Our task is to find, among 13 crystals that contain calcium, a crystal with a minimum direct gap of 2.9 eV, within 0.2 eV. Each candidate gets its own mBJ calculation in VASP. We take the crystal structures as relaxed beforehand with HSE06, and compute everything here on top of them. We already know the mean atomic mass of every candidate, so we list it here:

```
candidate  structure  mean atomic mass (u)
CaZrO3        I4/mcm                 35.86
CaGe2O5         C2/c                 33.17
CaSn2O5         C2/c                 44.69
CaSi2O5         C2/c                 22.03
SrCaSn2O6     P4/mmm                 46.11
BaCaSn2O6     P4/mmm                 51.08
CaPb2O5         C2/c                 66.81
Ca6SeS5        P-62m                 39.98
CaF2        fluorite                 26.02
Ca2HfTiO6     P4/mmm                 40.25
CaTaNO2         P4mm                 53.41
BaCaTi2O6       Pmm2                 36.91
CaSn2PbO6     P4/mmm                 58.07
```

We lean on a trend from earlier results. In crystals that contain calcium, the ones with a higher mean atomic mass mostly show a smaller minimum direct gap, and that tells us where to look. Our first calculation, for CaGe2O5, gives a minimum direct gap of 4.8 eV. Since we're above the target, we try CaSn2O5, with its higher mean atomic mass of 44.69 u. It gives 3.4 eV. A straight line through the last two results aims at a mean atomic mass near 48.80 u. So we run BaCaSn2O6, whose mean atomic mass of 51.08 u is the closest left, and get 2.9 eV. So BaCaSn2O6 is our answer, with 2.9 eV. It takes three runs to get there.